The strain normal to the plane of RuSi (CsCl type) as a function of biaxial strain in the (001) plane

The task is to find the biaxial strain in the (001) plane at which RuSi (CsCl type) has a strain normal to the plane of 1.092 %, to within 0.100 %. Calculations with PET-OMat-S, run in UPET 0.3.1, are used for this. The setting can take only the values -2, -1, +1 and +2 %, and each run uses one of these.

We begin at -1 %, which yields 0.536 %. Result so far: too low. Physical basis for the next step: a crystal that is stretched in a plane usually gets thinner across it. Next setting: -2 %, giving 1.148 %. This agrees with the target of 1.092 % to within the tolerance, which ends the search after two runs.